## Elastic constant C13 of SiC (wurtzite) as a function of pressure

The pressure at which the elastic constant C13 of SiC (wurtzite) equals 73 GPa, to within 1 GPa, is found by calculations in VASP with PBEsol. Only the following settings are available for calculation: 0, 2, 4 and 6 GPa.

The search begins at 0 GPa, where the value is 56 GPa. The first run used a setting at one end of the range, and its value was too low. Only settings on one side remain, so the next run uses 4 GPa. It gives 68 GPa.

Fitting a straight line to the last two runs gives roughly 5.7 GPa. The closest setting is 6 GPa, where the value is 73 GPa. This meets the target 73 GPa within the tolerance. The search ends, having taken three runs.